Adjusting strain along [110] under uniaxial stress to reach a chosen mean nearest-neighbour distance in BaSrTi2O6 (P4/mmm)

The question is at which strain along [110] under uniaxial stress the mean nearest-neighbour distance of BaSrTi2O6 (P4/mmm) comes to 2.1452 Å, within 0.0006 Å. The runs use CHGNet 0.3.0 in the chgnet package. Runs are possible only at -2.4, -1.6, -0.8 and 0 %.

Start at 0 %. The run gives 2.1468 Å.

The value is too high. We know that stretching a crystal usually moves its atoms apart. So we move to -1.6 %. The result is 2.1409 Å.

A straight line through the last two runs reaches the target at about -0.43 %. The nearest available setting is -0.8 %. It gives 2.1439 Å.

Between -0.8 % and 0 % there is no further setting. The target 2.1452 Å lies between their results. Neither is within the tolerance. We report -0.8 % as the closest, with 2.1439 Å. A straight line through the two results gives about -0.44 %.